### Screening crystals that contain arsenic for a target density

Here we look for a crystal among 13 crystals that contain arsenic with a density of 5.61 g/cm³, within 0.09 g/cm³, calculating the density with PET-OMat-S+D3(BJ) in UPET candidate by candidate. The mean atomic mass of each candidate is already known and listed below.

| candidate | structure | mean atomic mass (u) |
|---|---|---|
| Ga3InAs4 | P-43m | 78 |
| In2AsP | R3m | 84 |
| GaIn2Sb2As | P3m1 | 103 |
| Al4As3P | Amm2 | 45 |
| Sr3AsCl3 | Pm-3m | 63 |
| Al2AsP | Pmn2_1 | 40 |
| Al4SbAsP2 | Pm | 46 |
| GaInAs2 | P-4m2 | 84 |
| AlGa2As3 | Cm | 65 |
| Al4SbAs3 | P-43m | 57 |
| In2AsP | Pmn2_1 | 84 |
| BiSb2AsS6 | Cm | 72 |
| Cs2BiAsO4 | C2 | 77 |

Earlier results for crystals that contain arsenic show that those with a higher mean atomic mass mostly have a higher density, which helps guide the choice.

First up is BiSb2AsS6, with a result of 5.07 g/cm³. That is too low, so the next candidate has a higher mean atomic mass: In2AsP (R3m), with 84 u. It gives 5.15 g/cm³. Too low. Moving to a higher mean atomic mass, the next choice is GaIn2Sb2As (103 u), which yields 5.55 g/cm³. So this is the crystal in question, and the search stops after three runs.